The aim is an in-plane stress of -0.68 GPa for CuI (zinc blende), within 0.10 GPa, and the biaxial strain in the (111) plane needed for it is determined by calculation (PBE, GPAW). Runs are possible at -2, -1, +1 and +2 % and at no other settings.

A first run was made at -2 %, giving -1.50 GPa. It is known that more stretching needs more tensile stress. As the current value is too low, -1 % is chosen for the next run, and a value of -0.74 GPa is obtained. The tolerance is met, so the search is ended here.